The goal is the biaxial strain in the (10-10) plane at which SiC (wurtzite) has a bulk modulus of 201 GPa, to within 3 GPa. Runs use PBEsol in Quantum ESPRESSO. Settings available for runs: 0, +1.5, +3 and +4.5 %. Intermediate values are not covered.

The first run, at 0 %, gives 223 GPa. +3 % is tried next and gives 181 GPa. It was the only direction left, because the first run used an extreme setting and its value was too high. From a linear estimate the target lies at about +1.6 %. Running at the nearest setting, +1.5 %, yields 202 GPa. That is close enough to the target of 201 GPa, and no further runs are needed.